Finding the biaxial strain in the (001) plane that gives SiC7 (P-43m) a prescribed maximum zone-centre phonon frequency without LO shift

Calculations with PBE in VASP 6.6.1 are used to determine the biaxial strain in the (001) plane at which the maximum zone-centre phonon frequency without LO shift of SiC7 (P-43m) equals 1226 cm⁻¹, within 2 cm⁻¹. Calculations can be carried out at the following settings only: -1, 0, +1 and +2 %.

A first run is made at 0 %, and a value of 1211 cm⁻¹ is obtained. This is too low, and from a single run the direction of the next step cannot be known. A second run is therefore made at −1 %, giving 1227 cm⁻¹. The result agrees with the target within the tolerance, so the search is stopped after two runs. From interpolation between the runs, the setting for exactly 1226 cm⁻¹ is estimated to be about −0.94 %.